The question is which of 10 crystals that contain silicon has a maximum atomic spin moment within 0.100 μB of 0.479 μB. LDA calculations in Quantum ESPRESSO are done for one candidate at a time. The following table gives the density of states near the Fermi level of every candidate. These values come from earlier calculations.

```
candidate	structure	DOS within 0.2 eV of the Fermi level (states/eV per atom)
MnFe2Si	Heusler	1.014
VCo2Si	Heusler	1.182
MnCo2Si	Heusler	0.347
NiMoSi	half-Heusler	1.401
MnSiSb2	P3m1	0.550
Ir2SiGe	Heusler	1.146
HfCoSi	half-Heusler	1.721
FeSi	P6/mmm	0.750
HfTiSi	half-Heusler	1.889
Co2RuSi	Heusler	1.528
```

The choice was guided by earlier results for crystals that contain silicon, in which a higher density of states near the Fermi level mostly comes with a smaller maximum atomic spin moment. The first candidate is MnCo2Si, with a maximum atomic spin moment of 2.755 μB. Because the result is too high, Co2RuSi is calculated next, as its density of states near the Fermi level of 1.528 states/eV per atom is higher. It gives 1.219 μB. Since the value is too high, the next candidate should have a higher density of states near the Fermi level. HfTiSi (1.889 states/eV per atom) is chosen and gives 0.546 μB. The search ends here, as this crystal fits the target. In total, three runs were made.